Can one of 15 crystals that contain tantalum reach an effective electron mass of 0.503 mₑ? A match within 0.050 mₑ counts. We test candidates one after another with r2SCAN, run in VASP.

Earlier calculations supply one number per candidate: its band gap. The table gives these numbers.

```json
[
  {"candidate": "LiTaO2 (P6_3/mmc)", "band gap (eV)": 2.1},
  {"candidate": "TaPb2BiO6 (R-3)", "band gap (eV)": 2.2},
  {"candidate": "K3TaO8 (I-42m)", "band gap (eV)": 3.8},
  {"candidate": "ScTaGe2O6 (Fm-3m)", "band gap (eV)": 1.9},
  {"candidate": "TaNbAl2O8 (Immm)", "band gap (eV)": 2.0},
  {"candidate": "TaNb5N6 (Cm)", "band gap (eV)": 0.6},
  {"candidate": "LaScTa2O8 (P2)", "band gap (eV)": 4.4},
  {"candidate": "NaTaSO2 (P4/mmm)", "band gap (eV)": 1.7},
  {"candidate": "ScTaSn2O6 (P4/mmm)", "band gap (eV)": 1.9},
  {"candidate": "YTaNi2Sn2 (R3m)", "band gap (eV)": 0.4},
  {"candidate": "LiTa2AgO6 (Cmmm)", "band gap (eV)": 1.9},
  {"candidate": "TaAsO5 (C2/c)", "band gap (eV)": 4.1},
  {"candidate": "TaNbSe5 (Pmm2)", "band gap (eV)": 0.8},
  {"candidate": "Ta2O5 (Pmm2)", "band gap (eV)": 2.5},
  {"candidate": "TaAgN2 (R-3m)", "band gap (eV)": 1.2}
]
```

Among crystals that contain tantalum, a larger band gap mostly goes with a larger effective electron mass, according to earlier results. The search uses this to pick the next candidate.

1. We start with TaNbSe5. The result is 0.933 mₑ.
2. Too high. YTaNi2Sn2 has a smaller band gap, namely 0.4 eV, so it comes next. It gives 0.441 mₑ.
3. A linear estimate puts the ideal band gap at about 0.5 eV. Among those left, TaNb5N6 is nearest with 0.6 eV. It gives 0.499 mₑ.

That matches the target of 0.503 mₑ. The search ends here, after three runs.